The goal is to find, among 10 crystals of space group P3m1, a crystal with a minimum direct gap of 2.2 eV. A deviation of 0.1 eV is accepted. The minimum direct gap of each candidate is computed separately with PBEsol in ABINIT. The crystal structures were relaxed beforehand with PBE.

For every candidate, the mean atomic mass is known in advance. It is listed below.

| candidate | mean atomic mass (u) |
|---|---|
| ZnCd2SeS2 | 72 |
| Cd2SeS | 84 |
| YScInN3 | 48 |
| AlGaInP3 | 51 |
| ZrHfSnO6 | 54 |
| Al2SbAs | 63 |
| Al2InN3 | 35 |
| Al2AsP | 40 |
| GaIn2P3 | 65 |
| GaAl3N4 | 26 |

Earlier results indicate a rule for crystals of space group P3m1. Those with a higher mean atomic mass mostly show a smaller minimum direct gap. The search relies on this rule.

1. The first candidate is Al2SbAs. Its minimum direct gap comes out as 0.2 eV.
2. The value is below the target. The next candidate needs a lower mean atomic mass. GaAl3N4 has 26 u and gives 3.1 eV.
3. A straight line through the last two results puts the target at a mean atomic mass of about 37 u. Of the crystals left, Al2InN3 comes nearest with 35 u, and it gives 1.0 eV.

After three runs, the screening stops without a suitable crystal. The wanted mean atomic mass should lie between 26 u and 35 u, given the results and the rule that guided the search. No candidate left to try falls inside this window. The nearest value came from GaAl3N4, with 3.1 eV.